Target volume per atom of ScAlN2 (Cm): scan in strain along [001] under uniaxial stress

For ScAlN2 (Cm), the strain along [001] under uniaxial stress is varied until the volume per atom is within 0.010 Å³ of 12.450 Å³. All runs use PET-OMat-S in UPET 0.3.1. The data set contains runs at -3, -1.5, 0, +1.5 and +3 % and at no other settings.

Starting value: 12.320 Å³ at 0 %. The current value is too low. Since stretching a crystal usually gives it more volume, the next setting is +3 %, which gives 12.453 Å³. This value meets the target within the tolerance, and the search is finished after two runs. An exact value of 12.450 Å³ corresponds, by interpolation, to about +2.93 %.